## Candidates with a given Debye temperature from crystals of space group Pm-3m that contain selenium

The target is a Debye temperature of 253.10 K, with a tolerance of 5.00 K, among 11 crystals of space group Pm-3m that contain selenium. Each candidate is calculated in turn with MACE-MPA-0 in MACE.

Listed below is the mean nearest-neighbour distance of the candidates, as found in earlier calculations.

| candidate | mean nearest-neighbour distance (Å) |
|---|---|
| Mg3SnSe4 | 2.842 |
| Ge4Se3S | 2.808 |
| Ba4Se3S | 3.311 |
| Sr4SeS3 | 3.063 |
| Ca4SeO3 | 2.616 |
| ZnPb3Se4 | 3.027 |
| Cd4Se3S | 2.844 |
| MgSn3Se4 | 2.970 |
| Sn4Se3S | 3.004 |
| Zn4Se3S | 2.651 |
| Pb4Se3S | 3.091 |

For crystals of space group Pm-3m that contain selenium, earlier results suggest that the Debye temperature is mostly lower where the mean nearest-neighbour distance is larger. Candidates are chosen with this in mind.

First in line is Ge4Se3S, with a Debye temperature of 298.85 K.

Too high. The search turns to MgSn3Se4, whose mean nearest-neighbour distance of 2.970 Å is larger, and finds 212.31 K.

The last two results, joined by a straight line, point to a mean nearest-neighbour distance near 2.894 Å. Next is Cd4Se3S, whose mean nearest-neighbour distance of 2.844 Å is the closest remaining. The result is 241.38 K.

Drawing a straight line through the last two points, the target lies near a mean nearest-neighbour distance of 2.793 Å. The closest candidate left is Mg3SnSe4, at 2.842 Å, with a result of 288.75 K.

Outcome of the search: no match. From the guiding rule and the results so far, the mean nearest-neighbour distance sought is between 2.842 Å and 2.844 Å. Among the candidates that remain untried, none has a value in this range. Of all the computed crystals, Cd4Se3S came closest, at 241.38 K.